We want to know at which biaxial strain in the (11-20) plane the mean nearest-neighbour distance of CdO (wurtzite) comes to 2.237 Å, give or take 0.001 Å. The calculations were done with PET-OMat-S in UPET 0.3.1. I should say that runs are possible at 0, +1, +2 and +3 % and at nothing in between.

The first run, at 0 %, gave 2.227 Å. Up to now the value is too low. It is known that stretching a crystal usually moves its atoms apart. Following that, the search moves on to +1 %, where the result is 2.233 Å.

A linear estimate from the last two runs gives about +1.7 %. The next run was therefore at +2 %, the nearest available setting, with a result of 2.239 Å. The two neighbouring settings +1 % and +2 % give results on either side of 2.237 Å, and neither is within the tolerance. The better of them is +2 %, with 2.239 Å. A straight line between the two results meets the target at about +1.7 %, which falls between the available settings.